Using PBE in VASP, we calculate the net spin moment per atom of 8 crystals of space group R-3c that contain aluminium in sequence until one reaches 0.656 μB within 0.040 μB.

Previous calculations provide the following values of volume per atom for the candidates:

```
candidate  volume per atom (Å³)
CrAl2Ga3                   15.1
DyAlO3                     10.4
MnAl2Pb3                   24.8
VMn3Al2                    12.8
PrAlO3                     10.8
Zn2Al3Fe                   14.2
NdAlO3                     10.8
GdAlO3                     10.6
```

Among crystals of space group R-3c that contain aluminium, previous calculations indicate that those with a larger volume per atom tend to have a smaller net spin moment per atom. The search uses this trend.

1. Starting with CrAl2Ga3, we obtain a net spin moment per atom of 0.000 μB.
2. The result falls short of the target. We turn to DyAlO3, whose volume per atom is smaller at 10.4 Å³, and obtain 1.000 μB.
3. From a straight line through the latest two points, the target corresponds to a volume per atom of about 12.0 Å³. We calculate VMn3Al2 (12.8 Å³), the closest match, and obtain 0.653 μB.

The search concludes with this crystal, which matches the target.